Screening crystals that contain nitrogen by band gap

Using vdW-DF-C09 in SIESTA 5.4.2, we work through 12 crystals that contain nitrogen, one at a time, in search of a band gap of 0.691 eV within 0.100 eV. A relaxation with PBEsol provides the crystal structures used here.

The table below lists the known mean atomic mass of every candidate.

| candidate | mean atomic mass (u) |
|---|---|
| HfTi2CN2 (I4/mmm) | 52.4 |
| MgAgN (Pnma) | 48.7 |
| ZrSi5N8 (Pm) | 24.6 |
| TaWMo2N4 (P3m1) | 76.6 |
| ScAlN2 (P3m1) | 25.0 |
| TaGaPb2N4 (P4mm) | 90.1 |
| Y2ScAl3N6 (P3m1) | 32.3 |
| Zr3Hf2SiCN3 (Imm2) | 71.3 |
| Sc3Ga2N5 (I4/mmm) | 34.4 |
| GaInSbN (P3m1) | 80.1 |
| Zr2Hf3CN4 (Immm) | 78.6 |
| KCSN (Pbcm) | 24.3 |

Earlier results for crystals that contain nitrogen show that those with a higher mean atomic mass mostly have a smaller band gap. This guides the choice of candidates.

1. The first candidate is Sc3Ga2N5, and its band gap comes out as 0.151 eV.
2. To bring the result up, we take a crystal with a lower mean atomic mass, namely ZrSi5N8 at 24.6 u. Its result is 2.559 eV.
3. A straight line through the last two results puts the target at a mean atomic mass of about 32.2 u. Of the remaining candidates, Y2ScAl3N6 comes closest, with 32.3 u, and gives 2.375 eV.

After three runs, the search ends without a match. The results so far and the rule that guides the search place the wanted crystal at a mean atomic mass between 32.3 u and 34.4 u, yet none of the untried candidates falls in this range. The closest result is that of Sc3Ga2N5, at 0.151 eV.